Exercise: setting the minimum direct gap of SiO2 (P3_121) by changing the biaxial strain in the (11-20) plane

In this exercise, we look for the biaxial strain in the (11-20) plane at which SiO2 (P3_121) has a minimum direct gap of 7.38 eV, to within 0.02 eV. The calculations use HSE03 in the unnamed plane-wave code. The structures used here come from an earlier relaxation with PBE. You can only run the calculation at the following settings: 0, +1, +2 and +3 %.

The first run, at +3 %, gives 7.16 eV. Our first run sat at the end of the range of settings, and its value came out too low. Only settings on one side remain, so we try +1 % next, which gives 7.50 eV. From a straight line through the last two points, the target should lie near +1.7 %. The closest setting we can use is +2 %, and there the result is 7.37 eV. The result is within the tolerance, and the search is finished after three runs.